Finding the strain along [11-20] under uniaxial stress that gives Sc3AlN4 (R-3m) a target minimum direct gap

The question here is at which strain along [11-20] under uniaxial stress the minimum direct gap of Sc3AlN4 (R-3m) reaches 1.407 eV, within 0.008 eV. We answer it with PBE calculations in VASP 6.6.1. Runs can be done at -1.5, -1, -0.5 and 0 %, but not at any setting in between or beyond.

Our starting point is 0 %, which gives 1.509 eV. The value from the first run, taken at one end of the settings, is too high. Settings on one side are all that is left to try. Next comes -1 %, giving 1.427 eV. The direction was right, but the step fell short. Continuing to -1.5 % gives 1.385 eV. The search ends without a match. The neighbouring settings -1.5 % and -1 % give results on either side of 1.407 eV, and neither falls within the tolerance. Closest is -1 %, at 1.427 eV. Drawing a straight line between them puts the target at roughly -1.24 %.